**The mean nearest-neighbour distance of AlCl3 (single layer) as a function of biaxial strain in its plane**

To pin down the biaxial strain in its plane at which AlCl3 (single layer) had a mean nearest-neighbour distance of 2.3151 Å, within 0.0010 Å, a series of PBEsol runs was made in VASP 6.6.1. Only a fixed set of settings was available for the simulations: -2, -1, 0, +1 and +2 %.

The first run, at 0 %, gave 2.3220 Å. The value so far was too high. Since stretching a crystal usually moves its atoms apart, the next run used -2 %, which gave 2.3089 Å. Drawing a straight line through the two latest results suggested about -1.1 %. The nearest setting, -1 %, gave 2.3153 Å. That settled it. The result lay within the tolerance, and three runs had been enough.

The table below lists every run described above, in the order in which it was made.

| strain (%) | mean nearest-neighbour distance (Å) |
|---|---|
| 0 | 2.3220 |
| -2 | 2.3089 |
| -1 | 2.3153 |